Among 9 crystals with the half-Heusler structure, a crystal with a maximum zone-centre phonon frequency without LO shift of 352 cm⁻¹ (tolerance 10 cm⁻¹) is sought. Candidates are calculated one after the other with PET-MAD-S 1.6 using UPET.

The volume per atom of each candidate is known from earlier calculations and is listed in the following table.

```
candidate,volume per atom (Å³)
BaIBr,43.2
TiNiSi,14.1
LiZnN,9.6
ZnHgP,20.4
BaICl,40.9
HfPdSn,21.0
ZrNiSn,19.1
BaIF,36.4
InIrBi,23.1
```

Among crystals with the half-Heusler structure, those with a larger volume per atom have mostly been found to have a lower maximum zone-centre phonon frequency without LO shift. The choice is guided accordingly.

The search is begun with BaIBr, for which 93 cm⁻¹ is obtained.

Too low a value calls for a smaller volume per atom, and ZnHgP, with 20.4 Å³, is calculated next, yielding 96 cm⁻¹.

As the value lies below the target, LiZnN is selected, having a smaller volume per atom of 9.6 Å³. It gives 481 cm⁻¹.

A straight line through the last two results puts the target at a volume per atom of about 13.2 Å³. Of the remaining candidates, TiNiSi comes nearest (14.1 Å³) and gives 359 cm⁻¹.

This is the crystal that was sought, and the search ends after four runs.